A crystal with a set in-plane Young's modulus among single layers

Candidates: 10 single layers. Wanted: an in-plane Young's modulus of 80.5 N/m, tolerance 3.0 N/m. The in-plane Young's modulus is computed candidate by candidate with PET-OMat-S in UPET.

Known mean nearest-neighbour distances from earlier calculations, listed by candidate:

```
candidate  mean nearest-neighbour distance (Å)
WTe2                                      2.74
PbI2                                      3.28
ZrO2                                      2.13
BSb                                       2.15
PbCl2                                     2.94
BiAsTeSe2                                 2.83
PbBr2                                     3.08
CdF2                                      2.29
MnPTe3                                    2.53
VWTe4                                     2.72
```

Among single layers, a larger mean nearest-neighbour distance mostly goes with a lower in-plane Young's modulus. This is known from earlier results. The search uses it to pick candidates.

Starting candidate: VWTe4, with 65.2 N/m.

The value is too low, so the search moves to a smaller mean nearest-neighbour distance. MnPTe3 has 2.53 Å, and its result is 35.0 N/m.

Unexpected: MnPTe3 ends up further from the target. The mean nearest-neighbour distance is not the whole story. The search continues. I need a higher value, so I go to a crystal with a smaller mean nearest-neighbour distance. For BSb, with 2.15 Å, I get 78.3 N/m.

The target was 80.5 N/m. This crystal meets it. No further candidates are needed.